Searching among crystals of the WC type for a target elastic constant C33

We search 11 crystals of the WC type for one with an elastic constant C33 of 390.3 GPa to within 20.0 GPa. Candidates are calculated one after another using PBE in CP2K. As a starting point, the table below gives the mean nearest-neighbour distance of each candidate, taken from earlier calculations.

| candidate | mean nearest-neighbour distance (Å) |
|---|---|
| NbAs | 2.646 |
| WN | 2.195 |
| TaN | 2.230 |
| MoP | 2.461 |
| NbP | 2.553 |
| NbN | 2.236 |
| CuIr | 2.673 |
| TaC | 2.269 |
| WP | 2.465 |
| TaP | 2.538 |
| WC | 2.202 |

Earlier results for crystals of the WC type show a tendency for the elastic constant C33 to be lower when the mean nearest-neighbour distance is larger. This is used to guide the selection.

1. The search begins with NbAs. Its elastic constant C33 is 322.1 GPa.
2. The result lies below the target. Moving to a smaller mean nearest-neighbour distance, we calculate TaP (mean nearest-neighbour distance 2.538 Å) and find 426.4 GPa.
3. From the last two results, a linear estimate suggests a mean nearest-neighbour distance of about 2.575 Å. We therefore calculate NbP, whose mean nearest-neighbour distance of 2.553 Å is the closest left, and obtain 385.1 GPa.

This crystal matches the target of 390.3 GPa within the tolerance and is the one that was looked for.